### Determination of the biaxial strain in the (0001) plane at which CdIr4 (R-3m) attains a prescribed strain normal to the plane

The biaxial strain in the (0001) plane at which the strain normal to the plane of CdIr4 (R-3m) attains 0.98 %, to within 0.10 %, is to be determined. For this purpose, calculations are carried out with r2SCAN using VASP. The settings open to calculation are restricted to -1.5, -0.75, +0.75 and +1.5 %.

At +0.75 %, the first run yields -0.49 %. Because the current result is too low and a crystal that is stretched in a plane usually gets thinner across it, the search proceeds to -0.75 %. The value found there is 0.49 %. From a straight line through the two most recent results, the target is expected at about -1.50 %. At -1.5 %, the closest setting available, 1.00 % is obtained. With 1.00 % at -1.5 %, the target is met, and no further runs are needed.